### A target minimum direct gap among crystals of four elements

Which of 12 crystals of four elements has a minimum direct gap of 0.66 eV, within 0.10 eV? We calculate the minimum direct gap for one candidate at a time with LDA in VASP. The calculations start from structures that had already been relaxed with HSE06+D3. For every candidate we already know the mean atomic mass, given in the following table.

| candidate | structure | mean atomic mass (u) |
|---|---|---|
| H5C5SN3 | P-1 | 9.9 |
| Y2Bi2Te3S3 | Pm | 107.5 |
| H4CSN2 | P2_1/c | 9.5 |
| HC4IN | P-1 | 27.1 |
| HC4BrN | P-1 | 20.4 |
| TeH5C5N3 | P-1 | 16.8 |
| TeH4CN2 | Pnma | 21.5 |
| H4CSN2 | Pnma | 9.5 |
| In2Bi2Te3S3 | Pm | 112.7 |
| H4CSN2 | Pmc2_1 | 9.5 |
| H2C4SN | P2_1/c | 12.0 |
| H2SeC4N | P2_1/c | 17.9 |

Among crystals of four elements, a higher mean atomic mass has mostly gone together with a smaller minimum direct gap in earlier results. This helps us decide which candidate to try.

1. The first candidate is H4CSN2 (Pnma), and its minimum direct gap comes out as 3.29 eV.
2. The value is too high. Y2Bi2Te3S3 has a higher mean atomic mass, namely 107.5 u, so it comes next, giving 0.66 eV.

So this is the crystal in question, and no further candidates need to be checked.